The task is to find, among 14 crystals that contain silver, a crystal whose density is 11.1 g/cm³, within 0.3 g/cm³. Each candidate is calculated in turn with PBE as implemented in SIESTA. The mean atomic mass of each candidate is already known and is listed below.

```json
[
  {"candidate": "Ag3Sb", "structure": "Cu3Au type", "mean atomic mass (u)": 111.3},
  {"candidate": "Ag6SeC", "structure": "P-6m2", "mean atomic mass (u)": 92.3},
  {"candidate": "Cu5AgPt2", "structure": "Cmmm", "mean atomic mass (u)": 102.0},
  {"candidate": "Hf4ZnAlGa5Ag", "structure": "P-1", "mean atomic mass (u)": 105.2},
  {"candidate": "LuYAgOs", "structure": "F-43m", "mean atomic mass (u)": 140.5},
  {"candidate": "Hf4ZnAl4Ga2Ag", "structure": "P-1", "mean atomic mass (u)": 94.5},
  {"candidate": "AgPtRu3", "structure": "R3m", "mean atomic mass (u)": 121.2},
  {"candidate": "Ag3Au", "structure": "Cu3Au type", "mean atomic mass (u)": 130.1},
  {"candidate": "LiAg", "structure": "CsCl type", "mean atomic mass (u)": 57.4},
  {"candidate": "Ta12AlAgPt2", "structure": "P2/m", "mean atomic mass (u)": 168.5},
  {"candidate": "CoAgB2", "structure": "Amm2", "mean atomic mass (u)": 47.1},
  {"candidate": "LiAlAg2", "structure": "Heusler", "mean atomic mass (u)": 62.4},
  {"candidate": "AgMo3", "structure": "Fm-3m", "mean atomic mass (u)": 98.9},
  {"candidate": "Ca2AgSn", "structure": "Amm2", "mean atomic mass (u)": 76.7}
]
```

Earlier results for crystals that contain silver show a tendency for the density to be higher when the mean atomic mass is higher. This is used to guide the selection. The search begins with LiAlAg2. Its density is 6.4 g/cm³. Because this is too low, the search moves to Ag3Sb, a crystal with a higher mean atomic mass of 111.3 u. Its result is 9.2 g/cm³. A straight line through the last two results puts the target at a mean atomic mass of about 144.5 u. Of the crystals left, LuYAgOs comes nearest, with 140.5 u, and gives 11.2 g/cm³. With this result, the crystal sought has been found, after three runs in total.